The biaxial strain in the (11-20) plane is sought at which LaCo5 (P6/mmm) has a volume per atom of 13.657 Å³ (tolerance 0.020 Å³). Runs are done with PBEsol in VASP. Only -1.2, 0, +1.2 and +2.4 % are available as settings for the runs.

At 0 %, the first calculation yields 13.750 Å³. Status: the value is too high. It is known that stretching a crystal usually gives it more volume. Setting -1.2 % lies on the side this indicates, and its result is 13.650 Å³. This is within tolerance of the target, and the search ends. From the runs, the setting for exactly 13.657 Å³ is estimated by interpolation at about -1.12 %.